## Biaxial strain in the (110) plane needed for a given band gap in BaCaTi2O6 (P4/mmm)

Which biaxial strain in the (110) plane gives BaCaTi2O6 (P4/mmm) a band gap of 1.83 eV, to within 0.02 eV? PBE runs in CP2K settle this. Structures had been relaxed with r2SCAN before these calculations. Runs are possible only at the following settings: 0, +1.5, +3 and +4.5 %.

Starting at +4.5 %, the result is 1.47 eV. Since the first run sat at one end of the range and came out too low, only the settings on the opposite side are left. +1.5 % is next and gives 1.73 eV.

A linear estimate from the last two runs gives about +0.3 %. The next run uses the nearest setting, 0 %, and gives 1.84 eV. That is within the tolerance. The search stops here, after three runs.